### Crystals that contain silicon selected by their effective electron mass

Using PW91 in SIESTA, we calculate the effective electron mass of 9 crystals that contain silicon one at a time until one reaches 0.61 mₑ, within 0.07 mₑ. The crystal structures entering these calculations had been relaxed with PBEsol in a prior step. The band gap of every candidate is already known from earlier calculations and is collected below.

| candidate | band gap (eV) |
|---|---|
| SiSnC2 (P3m1) | 0.73 |
| Si3GeC4 (Cm) | 2.34 |
| Si3GeSn2 (I-4m2) | 0.32 |
| LaTaSi2O8 (I-4m2) | 3.03 |
| MgZnSiO4 (Imma) | 2.90 |
| SiGe3Sn2N8 (Cm) | 1.12 |
| Mg2ZrSiO6 (Pmm2) | 2.50 |
| Lu2TaNbSi4O16 (P-4m2) | 2.78 |
| SiGe (Imm2) | 0.47 |

Within crystals that contain silicon, earlier results link a larger band gap to a larger effective electron mass in most cases, which offers a guide for the search.

1. A first calculation on Si3GeSn2 yields 0.06 mₑ.
2. That falls short of the target, which points to a larger band gap. The next candidate is SiGe3Sn2N8 (1.12 eV), and it yields 0.17 mₑ.
3. This is too low, so a crystal with a larger band gap is chosen next: Mg2ZrSiO6, with a band gap of 2.50 eV. It gives 0.41 mₑ.
4. As the value is too low, the next candidate should have a larger band gap. For Lu2TaNbSi4O16, with 2.78 eV, the calculation gives 1.94 mₑ.

Taken together, the results so far and the rule that guided the search place the wanted crystal at a band gap between 2.50 eV and 2.78 eV. None of the untried candidates falls in that range, so the search ends here without a match. The closest result came from Mg2ZrSiO6, with 0.41 mₑ.